Here the question is which crystal among 10 crystals of space group Pmm2 that contain nitrogen reaches a density of states near the Fermi level of 0.291 states/eV per atom, within 0.020 states/eV per atom. We calculate the density of states near the Fermi level candidate by candidate with r2SCAN+rVV10 in VASP 6.6.1.

The table below lists the volume per atom of every candidate, taken from earlier calculations.

| candidate | volume per atom (Å³) |
|---|---|
| La2WMoN6 | 13.2 |
| Zr2TaNbN4 | 11.3 |
| HfMoN2 | 10.8 |
| InBPN | 17.7 |
| Hf2TaNbN4 | 11.1 |
| WMoN2 | 10.1 |
| In2B2AsN3 | 13.3 |
| CrMoN2 | 9.1 |
| BaPbNCl | 26.7 |
| NbMoN2 | 10.5 |

The choice of candidates is guided by earlier results for crystals of space group Pmm2 that contain nitrogen, in which a larger volume per atom mostly comes with a lower density of states near the Fermi level.

Our first choice is WMoN2. Its density of states near the Fermi level is 0.507 states/eV per atom.

Since we are above the target, the next candidate should have a larger volume per atom. We choose In2B2AsN3, whose volume per atom is 13.3 Å³, and get 0.177 states/eV per atom.

A straight line through the last two results puts the target at a volume per atom of about 12.2 Å³. Of the candidates left, Zr2TaNbN4 is closest, at 11.3 Å³. It gives 0.306 states/eV per atom.

This crystal is therefore the one we were looking for, and the search ends here.